Here we search among 9 crystals that contain yttrium for one with a bulk modulus of 83 GPa, within 4 GPa. Each candidate is calculated in turn with PET-OMat-S in UPET.

For each candidate, the volume per atom is available from previous calculations and is listed below.

| candidate | structure | volume per atom (Å³) |
|---|---|---|
| Y4MgScOs2 | R-3m | 22.47 |
| RbYCr2O6 | P4/mmm | 11.57 |
| Ho3YN4 | Pm-3m | 14.55 |
| YCd2Si2 | P-3m1 | 22.49 |
| YSc8AlN10 | Cmmm | 11.64 |
| YZnSi | P-62m | 19.29 |
| LiYTa | P6_3/mmc | 20.90 |
| YNbO4 | Cmmm | 13.66 |
| Y3Sc2InN6 | P3m1 | 13.36 |

Among crystals that contain yttrium, a larger volume per atom has mostly gone together with a lower bulk modulus in earlier results. This helps us decide which candidate to try. For the first candidate, Ho3YN4, the calculation gives 157 GPa. The value is too high. LiYTa has a larger volume per atom, namely 20.90 Å³, so it comes next, giving 62 GPa. Going by a linear estimate through the last two results, the target lies at a volume per atom near 19.50 Å³. Among the remaining crystals, YZnSi is closest with 19.29 Å³, and it gives 81 GPa. This crystal meets the target of 83 GPa within the tolerance, which ends the search after three runs.